At which strain along [010] under uniaxial stress does the density of ScNbPb2O6 (Pmm2) come to 7.714 g/cm³, within 0.004 g/cm³? This is determined here by calculations with TPSS, carried out in VASP. Runs can be performed at -1.6, -0.8, 0, +0.8 and +1.6 %, and at no settings in between.

A first calculation at 0 % returns 7.735 g/cm³. At this point the result is too high. It is known that stretching a crystal usually lowers its density. This points the search toward +0.8 %, where the value is 7.712 g/cm³.

The result lies within the tolerance, and the search is complete after two runs. If one interpolates between the runs, 7.714 g/cm³ is obtained exactly at approximately +0.730 %.